## Adjustment of biaxial strain in the (0001) plane to set the band gap of WSe2 (P6_3/mmc)

Calculations with r2SCAN+D3(BJ) in VASP 6.6.1 were used to find the biaxial strain in the (0001) plane giving WSe2 (P6_3/mmc) a band gap of 0.90 eV, within 0.01 eV. Runs were possible only at the following settings: 0, +0.75, +1.5 and +2.25 %.

The first run, at 0 %, gave 1.11 eV. With the first run already at the end of the available settings and its result too high, only one side was left to search. The run at +0.75 % followed and gave 1.09 eV. This moved toward the target without reaching it, so the search went further, to +1.5 %, which gave 1.04 eV. The direction was right but the step too short. The next run, at +2.25 %, gave 0.90 eV. With this the target was reached within the tolerance. The search took four runs in total.